Picking out one of the crystals of space group I-4m2 by its mean nearest-neighbour distance

Our goal is a mean nearest-neighbour distance of 2.3911 Å, within 0.0400 Å, among 11 crystals of space group I-4m2. We compute the mean nearest-neighbour distance of one candidate after another with SevenNet-0+D3(BJ) in SevenNet. The table lists the mean atomic mass of each candidate, which we already know.

| candidate | mean atomic mass (u) |
|---|---|
| ScTaGe2O8 | 41.60 |
| LaTaSi2O8 | 42.00 |
| HfSiO4 | 45.10 |
| Zn4CdSe5 | 76.88 |
| Ga3As2P | 65.00 |
| CdHg4Te5 | 155.28 |
| CdHg4Se5 | 130.96 |
| ZrHfSi2O8 | 37.82 |
| ZrHfSe4 | 97.60 |
| ScTaSi2O8 | 34.17 |
| CdHg4S5 | 107.51 |

For crystals of space group I-4m2, earlier results link a higher mean atomic mass to a larger mean nearest-neighbour distance in most cases. We let this steer the search.

1. First we calculate ScTaGe2O8, which gives a mean nearest-neighbour distance of 1.8099 Å.
2. The result falls short, so we pick ZrHfSe4, whose mean atomic mass is higher at 97.60 u. We obtain 2.6467 Å.
3. We fit a straight line to the last two results and read off a mean atomic mass of about 80.49 u. Next is Zn4CdSe5, whose mean atomic mass of 76.88 u is closest. It gives 2.4772 Å.
4. A linear estimate from the last two results points to a mean atomic mass of about 66.35 u. We take Ga3As2P, at 65.00 u the closest remaining candidate, and obtain 2.4099 Å.

Ga3As2P meets the target with 2.4099 Å, after four runs.